### Screening films with (100) faces that contain oxygen for a particular minimum direct gap

Here, 15 films with (100) faces that contain oxygen are candidates for a minimum direct gap of 2.1 eV, with a tolerance of 0.2 eV. Their minimum direct gaps are calculated singly with r2SCAN+rVV10, run in the unnamed plane-wave code, until one fits.

Earlier calculations provide the mean nearest-neighbour distance of each candidate, as listed below.

```
candidate,crystal structure,film,mean nearest-neighbour distance (Å)
Bi2SO2(100),Pnnm,3.8 Å,2.240
ZrTi3O8(100),Cmmm,9.9 Å,1.894
Sr2Ca2BiSbO(100),I4mm,4.8 Å,2.698
TiGeO4(100),Cmmm,6.4 Å,1.821
ZrO2(100),Pca2_1,13.3 Å,2.020
HfTiO4(100),C2/m,15.4 Å,1.940
KLaTiO4(100),P4/nmm,9.5 Å,2.101
Ca2PtO4(100),Pbam,11.4 Å,2.091
Sr3SiO(100),Pnma,14.1 Å,2.637
Ca4As2O(100),I4/mmm,4.5 Å,2.556
ThHfSi2O8(100),I-4m2,3.4 Å,1.714
BaSrCa2Sb2O(100),I4mm,9.6 Å,2.735
BeO(100),P4_2/mnm,11.5 Å,1.578
KLaTi2O6(100),I-42m,8.2 Å,1.996
ZrTiO4(100),Pmma,5.8 Å,1.916
```

Previous results for films with (100) faces that contain oxygen reveal that the mean nearest-neighbour distance and the minimum direct gap tend to move in opposite directions, those with a larger mean nearest-neighbour distance mostly having a smaller minimum direct gap. This helps to narrow the search.

1. The first candidate is Ca4As2O(100), whose minimum direct gap comes out as 1.2 eV.
2. The last result lies below the target, which points to a crystal with a smaller mean nearest-neighbour distance. Bi2SO2(100), at 2.240 Å, produces 2.0 eV.

With this value close to 2.1 eV, the search has found its crystal after two runs.